# Finding the biaxial strain in the (001) plane that sets the density of MoSiGe (Pnma)

The task is to find the biaxial strain in the (001) plane at which MoSiGe (Pnma) has a density of 7.43 g/cm³, within 0.03 g/cm³. Each trial is a PBEsol calculation in GPAW. Runs are available at -1.2, 0, +1.2 and +2.4 % only, so the answer must be sought among these settings.

A first calculation at 0 % yields 7.38 g/cm³.

It is known that stretching a crystal usually lowers its density. With the present result too low, that points us towards -1.2 %, and the calculation there gives 7.51 g/cm³.

The search therefore ends without a setting that satisfies the tolerance. Settings -1.2 % and 0 % are neighbours and their results bracket 7.43 g/cm³, yet both miss it by too much. The best we can offer is 0 %, with 7.38 g/cm³, and a linear estimate puts the target at about -0.5 %.